The task in this entry is to find, among 15 crystals that contain silicon, one whose bulk modulus is 161.66 GPa within 8.00 GPa. Each candidate is calculated separately with PET-MAD-S 1.6+D3(BJ) in UPET.

For each candidate, the table gives its volume per atom from earlier calculations.

| candidate | structure | volume per atom (Å³) |
|---|---|---|
| Zr2Zn4SiGeN8 | P1 | 12.0 |
| ZrSiO4 | F-43m | 23.1 |
| Si3Ge3N8 | R3 | 10.3 |
| SiSnSe3S | P3m1 | 22.8 |
| SiSnC2 | P3m1 | 13.0 |
| SiSe2 | CdI2 type | 21.3 |
| Zn3Si2GeN6 | P31m | 10.7 |
| Mg2Si | antifluorite | 20.8 |
| La6Ag2SiGeS14 | P3 | 22.6 |
| CaCu2SiSeS3 | Cm | 19.8 |
| HfSi3GeSnN8 | Pm | 12.4 |
| Al2SiO5 | Cmcm | 9.1 |
| Ru2SiGe | P2_1 | 13.5 |
| SiGe5N8 | R-3m | 9.5 |
| W2MoSiGe5 | C2 | 14.4 |

Among crystals that contain silicon, a larger volume per atom has mostly gone with a lower bulk modulus in earlier results. I let this guide which candidate to try.

1. A first calculation, for CaCu2SiSeS3, gives a bulk modulus of 64.56 GPa.
2. The value falls short of the target. Next comes SiSnC2, with a smaller volume per atom of 13.0 Å³, and it gives 176.32 GPa.
3. Drawing a straight line through the two latest results, I expect the target at a volume per atom of roughly 13.9 Å³. Among those left, Ru2SiGe, at 13.5 Å³, is nearest, and I obtain 157.39 GPa.

This crystal meets the target of 161.66 GPa, so the search ends here.